### The share of Sc replaced by Ga at which ScN (rock salt) reaches a desired mean nearest-neighbour distance

To find where the mean nearest-neighbour distance of ScN (rock salt) comes to 2.167 Å, within 0.006 Å, we vary the share of Sc replaced by Ga and calculate each setting with PBEsol in Quantum ESPRESSO 7.5. Each candidate setting must come from this list: 0, 25, 50, 75 and 100 %.

We start at 50 % and obtain 2.179 Å. That is too high, and one run does not show which way to go, so we try 0 %. It gives 2.233 Å. Wrong direction. We switch to the other side with 75 % and obtain 2.151 Å. The search ends without a match. Settings 50 % and 75 % sit next to each other and their results enclose the target of 2.167 Å, but each falls outside the tolerance. The best available is 50 %, giving 2.179 Å. Interpolating linearly between the two puts the target at roughly 61 %.